Exercise: at which strain along [111] under uniaxial stress does the minimum direct gap of AlAs (zinc blende) reach 2.75 eV, within 0.01 eV? Calculations with HSE06@PBE in GPAW answer this. A separate method, PBEsol, was used to relax the structures first. Runs are possible only at -3, -2, -1 and 0 %.

Start at 0 %: the result is 2.77 eV. Result of the first run: too high, at the end of the range. Hence the search continues on the one remaining side, with -2 %, which gives 2.70 eV.

Drawing a straight line through the last two points puts the target near -0.6 %. We run the nearest setting, -1 %, and get 2.75 eV. Close enough to 2.75 eV, within the tolerance. Done.